I sought the biaxial strain in the (0001) plane at which the band gap of CsIO3 (R3m) reaches 3.051 eV within 0.010 eV, using PBEsol calculations in FLEUR. The structures used here had been relaxed with r2SCAN in advance. Calculations can be carried out only at the following settings: -2.4, -1.6, -0.8 and 0 %.

The initial calculation at 0 % resulted in 3.083 eV. Starting from an extreme setting gave a value that was too high. With every remaining setting on one side, -1.6 % was tried next, and the result was 2.938 eV. The runs at -1.6 % and 0 % fall on either side of the target. I therefore tried -0.8 %, in between, and found 3.013 eV. Neither -0.8 % nor 0 % brought the result within the tolerance, although these adjacent settings bracket the target of 3.051 eV. The best of the two is 0 %, at 3.083 eV. By linear interpolation, the target would be met at approximately -0.37 %.